For Ba2GeSnO6 (P4/mmm), I searched for the biaxial strain in the (001) plane that gives a density of states near the Fermi level of 0.07 states/eV per atom, within 0.01 states/eV per atom. The runs used PBEsol in SIESTA. Any run would have to use one of -1.2, 0, +1.2 and +2.4 %.

At 0 %, the first result is 0.15 states/eV per atom. This is too high. I needed a second point to see the direction. At −1.2 % I get 0.07 states/eV per atom. This one is within the tolerance. The search is finished.